The search covers 12 crystals of four elements. Its aim is a mean nearest-neighbour distance of 2.475 Å, within 0.020 Å. Each step is one calculation with vdW-DF-cx in VASP. The mean atomic mass of each candidate is already known. The table lists it.

| candidate | mean atomic mass (u) |
|---|---|
| MnCoRuSi (F-43m) | 60.8 |
| In4TeSe2S (P3m1) | 97.1 |
| HfNbV2N4 (P-6m2) | 53.7 |
| AlGaBP3 (P3m1) | 33.4 |
| FeCo3Ni3Pt (P-4m2) | 75.5 |
| Fe2Co2Ni7Cu (P-4m2) | 58.7 |
| NiPdPtRu (Pmmm) | 115.3 |
| V2CoNi2Si4 (P3m1) | 43.4 |
| GaIn2Sb2P (I-4m2) | 95.6 |
| Nb2V3WC3 (R3) | 62.1 |
| Co3Ni3PtW (P-4m2) | 91.5 |
| CoNi2Mo2Si4 (P3m1) | 53.4 |

Among crystals of four elements, a higher mean atomic mass mostly goes with a larger mean nearest-neighbour distance. This rule comes from earlier results. It is used to pick the next candidate. The search starts with In4TeSe2S. The result is 2.676 Å. This is above the target. The next candidate should have a lower mean atomic mass. The choice is FeCo3Ni3Pt (75.5 u), which gives 2.474 Å. This crystal is the one that was looked for.